The share of Li replaced by Na at which the lattice parameter a of LiAlO2 (P4_12_12) reaches 5.2659 Å, within 0.0090 Å, was determined by calculations with PBEsol in ABINIT. No runs can be made at settings other than 0, 25, 50, 75 and 100 %.

At 0 %, the first run gave 5.1672 Å. Since the first run already used an extreme setting and its value came out too low, the search could only continue in one direction. The next run was made at 25 %, which gave 5.2196 Å. By a linear estimate through the last two runs, about 47 % would be needed. At 50 %, the nearest setting available, 5.2703 Å was obtained. This agrees with the target of 5.2659 Å within the tolerance. In total, three runs were made.